### Finding the biaxial strain in the (11-20) plane at which Mn2CoNiSb2 (R3m) reaches a set mean nearest-neighbour distance

Search over biaxial strain in the (11-20) plane for Mn2CoNiSb2 (R3m). Target mean nearest-neighbour distance: 2.5515 Å within 0.0020 Å. Each run is a MACE-MPA-0 calculation in MACE 0.3.16. The choice is limited to -1.6, -0.8, 0, +0.8 and +1.6 %. Runs at other settings are not possible.

The first run is at 0 %. It gives 2.5356 Å. The value so far is too low. It is known that stretching a crystal usually moves its atoms apart. So the next setting is +1.6 %. It gives 2.5506 Å. The target was 2.5515 Å. This result is within the tolerance. No further runs are needed.